We have 12 crystals of space group P3m1 and want the one whose elastic constant C12 is 108.92 GPa, give or take 3.00 GPa. Using PBEsol in VASP, we compute the elastic constant C12 candidate by candidate. Earlier calculations give us the volume per atom of every candidate, listed below.

| candidate | volume per atom (Å³) |
|---|---|
| Pb4TeSeS2 | 35.7 |
| Al3Sb2As | 27.1 |
| CaZnTeSe | 31.5 |
| AlB3P4 | 13.4 |
| CuAgRu | 13.8 |
| Hg6SeS5 | 26.1 |
| Si3Ge2Sn | 23.1 |
| Hg4Se3S | 28.2 |
| Al4As3P | 22.3 |
| InNiAg | 15.6 |
| AlNiCu | 12.1 |
| MgCd3TeSe3 | 29.4 |

For crystals of space group P3m1, earlier results suggest a simple rule: a larger volume per atom mostly means a lower elastic constant C12. We follow it here.

We begin with AlB3P4, which gives 53.62 GPa.

Below the target, so we choose AlNiCu, whose volume per atom of 12.1 Å³ is smaller, and obtain 107.27 GPa.

That is within the tolerance, so the search is over.